## Screening crystals that contain silver by Young's modulus

We look for a Young's modulus of 36.38 GPa, within 4.00 GPa, among 12 crystals that contain silver. One crystal is calculated at a time. The method is PET-OMat-S, and the program is UPET.

Previously calculated values of the formation energy are shown below. Each row is one candidate.

```
candidate            formation energy (eV/atom)
LiAl2AgTe4 (I-4)                          -0.55
AlAgHg2S4 (I-42m)                         -0.44
In2NiAgAu (P3m1)                          -0.07
Ga4Ag2As2SeS3 (C2)                        -0.41
Ag3Se2 (P-42_1m)                          -0.05
CoAg (NiAs type)                           0.44
Cu2AgIr (Pmm2)                             0.24
Hf2Ag (Cmcm)                               0.08
ZnCuAgSnSe4 (C2)                          -0.38
Y3Ag4 (R-3)                               -0.33
Ag2PtIr3 (P4mm)                            0.07
Al4Ni2AgIr (P4/mmm)                       -0.52
```

Among crystals that contain silver, a higher formation energy usually goes with a higher Young's modulus. The search uses this to pick the next candidate.

First, AlAgHg2S4 is calculated. It gives 49.60 GPa. The last result is too high. A lower formation energy should help, so Al4Ni2AgIr (-0.52 eV/atom) is calculated. It gives 103.57 GPa. The result for Al4Ni2AgIr moved away from the target, against the rule of thumb. So the formation energy is not all that counts. The search goes on. To bring the result down, the search picks a crystal with a lower formation energy: LiAl2AgTe4 (-0.55 eV/atom). It gives 38.49 GPa. The search is complete after three runs. This crystal meets the target.